Which of 12 crystals that contain silver has a density of 6.5 g/cm³, within 0.2 g/cm³? We calculate the density for one candidate at a time with r2SCAN+rVV10 in the unnamed plane-wave code. As a guide, here is the known mean atomic mass of every candidate.

```
candidate   structure  mean atomic mass (u)
NiCuAgSn          R3m                 87.20
Al4Ni3Ag       P4/mmm                 48.98
AgPd           P4/mmm                107.15
Al8NiAg7        Pm-3m                 64.35
CdAg        CsCl type                110.14
InAgSe2         I-42d                 95.16
Cs4Ag3AuO4       Fmm2                 93.02
InAg4           P-6m2                109.26
Al3Ni2Ag       P4/mmm                 51.03
GaAgO2           R-3m                 52.40
K5AgS3          P-62m                 44.39
AgAu           P4/mmm                152.42
```

Earlier results on crystals that contain silver show mean atomic mass and density rising together in most cases. So a higher mean atomic mass points to a higher density. Starting with K5AgS3, we obtain 2.3 g/cm³. Since the value is too low, the next candidate has a higher mean atomic mass. That is NiCuAgSn, with 87.20 u. Its result is 9.7 g/cm³. Assuming a straight line through the last two results, the target lies at a mean atomic mass of about 68.69 u. We pick Al8NiAg7, whose mean atomic mass of 64.35 u is closest, and get 6.9 g/cm³. With a straight line through the last two results, we expect the target near a mean atomic mass of 61.09 u. We take GaAgO2 (52.40 u) and get 7.3 g/cm³. GaAgO2 breaks the rule, since its result moved away from the target. The mean atomic mass alone does not decide. We continue. Since the value is too high, the next candidate has a lower mean atomic mass. That is Al4Ni3Ag, with 48.98 u. Its result is 6.4 g/cm³. This is the crystal we looked for.